At which biaxial strain in the (0001) plane does the phonon-limited electron mobility at 300 K of NaInSe2 (R-3m) reach 86 cm²/(V s), within 1 cm²/(V s)? PBEsol calculations in Quantum ESPRESSO answer this. Mobilities combine HSE06 bands (VASP) with GGA electron–phonon couplings (Quantum ESPRESSO). The set of possible settings consists of -3.6, -2.4, -1.2 and 0 % and nothing in between.

We start at 0 % and obtain 80 cm²/(V s). The first run uses the extreme setting and gives a value that is too low. Only settings on one side remain, so the search moves to -1.2 %, which gives 86 cm²/(V s). That is close enough to the target 86 cm²/(V s), and the search ends. It takes two runs in total.